Finding a wanted band gap among crystals that contain nitrogen

The aim is to find, among 13 crystals that contain nitrogen, a crystal whose band gap is 1.086 eV within 0.100 eV. We use AM05 in Quantum ESPRESSO and calculate one candidate at a time. Before these calculations, all structures had been relaxed with PBEsol.

The mean atomic mass is already known for every candidate and is listed below.

```
candidate         mean atomic mass (u)
YScInN3 (Imm2)                      48
TiVCN (P3m1)                        31
MgSiN2 (Pna2_1)                     20
HfSi4GeN8 (P1)                      34
Al4InN5 (R3m)                       29
YScAlInN4 (Cm)                      41
GaInN2 (P3m1)                       53
La2BiN (P4/nmm)                    125
In3AsPN (Imm2)                      77
TiTaNb2N4 (R-3m)                    59
YScGaN3 (Cm)                        41
Sc2InN3 (C2/m)                      41
Ta2Ru2CN3 (C2/m)                    77
```

For crystals that contain nitrogen, earlier results suggest that as the mean atomic mass rises, the band gap tends to fall. That helps in choosing which candidate to try.

Our first choice is TiTaNb2N4, with a result of 0.000 eV. The result is below the target. Next is HfSi4GeN8, with a lower mean atomic mass of 34 u, which gives 2.410 eV. From the last two results, a linear estimate suggests a mean atomic mass of about 48 u. We take YScInN3, the nearest remaining crystal at 48 u, and get 1.120 eV. The search ends here, since this crystal is the one sought.